Which of 12 crystals that contain magnesium has a band gap of 3.354 eV, within 0.100 eV? To answer this, we calculate the band gap with PBE in SIESTA, one candidate at a time.

Each candidate's mean atomic mass is known in advance. The values are as follows.

| candidate | structure | mean atomic mass (u) |
|---|---|---|
| NaMgSb | P4/nmm | 56 |
| Mg10ZnPb | P-62m | 43 |
| MgS | P6_3mc | 28 |
| MgZn2CdO4 | P-42m | 41 |
| LuMg | CsCl type | 100 |
| Mg2NbBiN4 | I-4m2 | 51 |
| MgHgTeSe | Pmm2 | 108 |
| Mg3Pb2SeS4 | Imm2 | 69 |
| Mg3CdSi2Ge2N8 | P1 | 31 |
| Mg2Zn2Te3Se | Pmm2 | 80 |
| Mg4As2O9 | P-3c1 | 26 |
| Mg2SiO4 | I4/mmm | 20 |

Since earlier results for crystals that contain magnesium show that a higher mean atomic mass mostly goes with a smaller band gap, we can use the mean atomic mass to guide the choice.

1. First we calculate Mg2Zn2Te3Se and obtain 1.475 eV.
2. That is too low, so the next candidate should have a lower mean atomic mass: Mg10ZnPb, at 43 u. It gives 0.000 eV.
3. Contrary to the rule of thumb, Mg10ZnPb takes us further from the target. This shows that the mean atomic mass is not the only thing that matters, and we go on. As the value falls short of the target, a crystal with a lower mean atomic mass is chosen next. This is Mg2SiO4, at 20 u, and the result is 3.450 eV.

This matches the target within the tolerance, so this crystal is the one we were looking for.